Finding the share of Se replaced by Te that gives Sn4Se3S5 (R3m) a chosen transverse speed of sound

For Sn4Se3S5 (R3m), we need the share of Se replaced by Te at which its transverse speed of sound comes to 2.082 km/s within 0.020 km/s. We find it with MACE-MPA-0 runs in MACE. Only the settings 0, 33.3, 66.7 and 100 % are available for runs.

Starting at 0 %, the calculation yields 2.176 km/s.

Starting from an extreme setting left just one direction open once the first value proved too high. Next in line is 33.3 %, which yields 2.086 km/s.

The target of 2.082 km/s is thus met within the tolerance after two runs.